# Search over strain along the line at right angles to a shortest lattice vector under uniaxial stress for a target minimum direct gap of Sn2SeS (single layer)

The target was a minimum direct gap of 1.266 eV, within 0.004 eV, for Sn2SeS (single layer), to be reached by choosing the strain along the line at right angles to a shortest lattice vector under uniaxial stress. The calculations were done with PBE in GPAW 26.7.0. Runs were possible only at 0, +0.8, +1.6 and +3.2 %.

A first run was made at 0 %, giving 1.173 eV.
The value from the first run, made at the edge of the available settings, was too low. This left settings on one side only. +0.8 % came next and gave 1.202 eV.
From the last two runs, a linear estimate placed the target near +2.57 %. The closest setting that could be used was +3.2 %, where the value was 1.263 eV.
Since this lay within the tolerance, the search was complete.

The runs described above are collected in the table below, in the order in which they were performed.

| strain (%) | minimum direct gap (eV) |
|---|---|
| 0 | 1.173 |
| 0.8 | 1.202 |
| 3.2 | 1.263 |